The goal is a mean nearest-neighbour distance of 2.3396 Å for Si (diamond), with a tolerance of 0.0010 Å. We vary the strain along [111] under uniaxial stress and calculate each case with PET-OMAD-S in UPET 0.3.1. Runs can only be made at -2, -1, 0, +1 and +2 %.

The first run, at 0 %, gives 2.3527 Å.

Here the result is too high. Since stretching a crystal usually moves its atoms apart, we can tell where to look rather than guess. The next run uses -1 %, and it yields 2.3402 Å. The run at -1 % gives 2.3402 Å, which is close enough to 2.3396 Å. The search ends after two runs.